We want the pressure that brings the change in volume per atom of Bi (R-3m) to -10.9 %, give or take 0.5 %. Calculations with SevenNet-l3i5, run in SevenNet, are used to find it. The set-up allows 1.5, 3, 4.5 and 6 GPa only, so any answer has to come from one of these.

First run at 4.5 GPa: -9.6 %.

The value is above the target. With only one point the direction is unknown, so we try 1.5 GPa, which gives -3.6 %.

The value moved away from the target, so we turn back and try 6 GPa on the other side, which gives -12.1 %.

Search ends without a match. The target of -10.9 % falls between the results for 4.5 GPa and 6 GPa, adjacent settings, and both miss by more than the tolerance. Best available: 6 GPa, giving -12.1 %. Linear interpolation puts the target at roughly 5.3 GPa.